Target effective hole mass 0.379 mₑ, tolerance 0.040 mₑ, among 14 crystals of three elements. Calculations one candidate at a time, TASK in GPAW. Geometries come from an earlier relaxation with HSE06.

Known minimum direct gap per candidate, taken from previous calculations:

\begin{tabular}{lrr}
\hline
candidate & structure & minimum direct gap (eV) \\
\hline
Ba3Se2S & Immm & 3.64 \\
ScCuS2 & R-3m & 2.46 \\
Ba5TeSe4 & I4/m & 3.36 \\
SnPb5Te6 & C2/m & 1.28 \\
AlCuSe2 & I-42d & 2.24 \\
AlAuSe2 & I-42d & 1.30 \\
CdSiP2 & I-42d & 2.11 \\
GaCuTe2 & I-42d & 1.08 \\
BaZrN2 & P4/nmm & 1.91 \\
Ca2HfO4 & I4/mmm & 5.19 \\
SrCaO2 & R-3m & 5.25 \\
BaSr3O4 & Pm-3m & 3.97 \\
LiAsSe2 & R3m & 1.74 \\
NbBiO4 & P2/c & 2.94 \\
\hline
\end{tabular}

For crystals of three elements, minimum direct gap and effective hole mass have mostly risen together in earlier results: a larger minimum direct gap, a larger effective hole mass. Candidates are picked accordingly.

For SnPb5Te6, calculated first, the result is 0.127 mₑ.

A larger minimum direct gap should raise the result. Candidate AlCuSe2 (2.24 eV) gives 0.772 mₑ.

A straight line through the last two results puts the target at a minimum direct gap of about 1.66 eV. Nearest among those left: LiAsSe2 (1.74 eV), giving 0.487 mₑ.

From a linear estimate the target lies at a minimum direct gap of about 1.55 eV. AlAuSe2, with 1.30 eV, comes nearest of those left and gives 0.479 mₑ.

Search ended without a match after four runs. From the results so far and the search rule, the wanted crystal should have a minimum direct gap between 1.28 eV and 1.30 eV, but no untried candidate falls in that range. Closest result: AlAuSe2, at 0.479 mₑ.